A target mean nearest-neighbour distance among crystals of space group P3m1

Among 8 crystals of space group P3m1, we look for one with a mean nearest-neighbour distance of 2.649 Å, within 0.007 Å. Each candidate is calculated in turn, using rev-vdW-DF2 in VASP 6.6.1.

For each candidate the mean atomic mass is known in advance, as shown in the following table.

| candidate | mean atomic mass (u) |
|---|---|
| GeSn2Se4S2 | 76.67 |
| Mo4Te2SeS5 | 73.19 |
| Ge3Se5S | 71.65 |
| GeSn6C5 | 70.41 |
| MnIn2GeTe5 | 110.58 |
| Re2Te3S | 131.21 |
| GaGe2SbS5 | 55.23 |
| Zr2TiSe3S3 | 62.60 |

We choose with a rule drawn from earlier results for crystals of space group P3m1: a higher mean atomic mass mostly means a larger mean nearest-neighbour distance.

1. We calculate GaGe2SbS5 first and obtain 2.607 Å.
2. That is too low, so next we take a crystal with a higher mean atomic mass: Zr2TiSe3S3, whose mean atomic mass is 62.60 u. It gives 2.563 Å.
3. The result for Zr2TiSe3S3 runs against the guide and away from the target, which shows that the mean atomic mass alone does not settle the matter. The search continues. To bring the value up, we pick GeSn2Se4S2, whose mean atomic mass of 76.67 u is higher. This yields 2.645 Å.

So this crystal is the answer, matching 2.649 Å closely enough.